# Adjustment of the biaxial strain in the (0001) plane for a chosen volume per atom of MgZnSeS (P3m1)

To find the biaxial strain in the (0001) plane that gives MgZnSeS (P3m1) a volume per atom of 23.78 Å³ within 0.05 Å³, I ran a series of PET-OMat-S calculations with UPET. Only a fixed set of settings could be run, namely 0, +1, +2 and +3 %.

I began at 0 %, which gave 23.44 Å³.

It is known that stretching a crystal usually gives it more volume. Because the current value was too low, this pointed to +2 % as the next setting, and the run there gave 24.05 Å³.

From a straight line through the previous two runs, I estimated about +1.1 %. The nearest setting available was +1 %, where the value came out as 23.75 Å³.

This falls within the tolerance, and the search was complete.

I list the runs here in the order in which they were performed.

| strain (%) | volume per atom (Å³) |
|---|---|
| 0 | 23.44 |
| 2 | 24.05 |
| 1 | 23.75 |